The aim is to find which of 9 crystals that contain phosphorus has a volume per atom of 12.01 Å³, within 0.20 Å³. The volume per atom is calculated for one candidate at a time, with PBE+U in VASP 6.6.1.

The following table lists the mean atomic mass, which is known for every candidate.

| candidate | mean atomic mass (u) |
|---|---|
| Gd2Pt7SiP3 (I-4m2) | 139 |
| BaV2P4O14 (P-1) | 28 |
| GdCo8P5 (Pmmn) | 56 |
| GdCu10P4 (C2/m) | 61 |
| NaMnP2O7 (P-1) | 23 |
| EuIr2P2 (P3_221) | 120 |
| Gd2Fe7P4 (Pmn2_1) | 64 |
| Ni2P2O7 (P2_1/c) | 26 |
| VMn2P2O9 (I4cm) | 26 |

Within crystals that contain phosphorus, earlier results show a trend. Those whose mean atomic mass is higher mostly have a volume per atom that is larger. This trend guides which candidate is taken next. The first calculation is for Ni2P2O7. It yields a volume per atom of 10.72 Å³. A result that is too low calls for a higher mean atomic mass. The candidate GdCo8P5 has 56 u. It yields 12.08 Å³. With this result, the target of 12.01 Å³ is met within the tolerance. The crystal sought has thus been found.